# Finding the pressure that gives Zr2Ti3N5 (R-3m) the right change in volume per atom

This search looks for the pressure that brings the change in volume per atom of Zr2Ti3N5 (R-3m) to -0.7 %, to within 0.1 %, using PBEsol in VASP. Because runs can only be performed at 1.5, 3, 4.5 and 6 GPa, the question comes down to choosing among these settings.

To begin with, a run at 3 GPa gives -1.0 %. Too low, then. With just one result there is no telling which way to turn, so the search tries 1.5 GPa next and obtains -0.5 %. Settings 1.5 GPa and 3 GPa sit next to each other in the available range, and the target of -0.7 % falls between their results. Neither is close enough to count, however. The best that can be offered is 1.5 GPa, which gives -0.5 %, together with a linear estimate of about 2.1 GPa for where the target would be reached.